We look for the strain along [0001] under uniaxial stress at which Zr2Hf2N3 (R3m) has a density of 10.173 g/cm³, within 0.008 g/cm³, and run r2SCAN calculations in VASP to find it. We pick the answer from -1.6, -0.8, 0, +0.8 and +1.6 %, because those are the only settings we can run.

We start at 0 % and get 10.218 g/cm³.

The current value is too high. Physics tells us that stretching a crystal usually lowers its density. On that basis we pick +0.8 % next and get 10.177 g/cm³. This meets the target of 10.173 g/cm³ within the tolerance, which ends the search after two runs.